## Finding the thickness of a film with (100) faces that gives LiSiNO (Pca2_1) a chosen mean nearest-neighbour distance

The task is to find the thickness of a film with (100) faces at which the mean nearest-neighbour distance of LiSiNO (Pca2_1) reaches 1.7152 Å, within 0.0010 Å. We answer this with CHGNet 0.3.0 calculations in the chgnet package. Only the settings 5.2, 7.9, 10.5 and 13.1 Å can be used for runs.

A first run at 5.2 Å yields 1.6855 Å. Since the first run already sat at one end of the range and fell short, the search can only continue in one direction. The next run uses 7.9 Å and returns 1.7049 Å. The last step went the right way but not far enough, so the next run is at 13.1 Å, further on. It gives 1.7155 Å. The result is within the tolerance, which ends the search.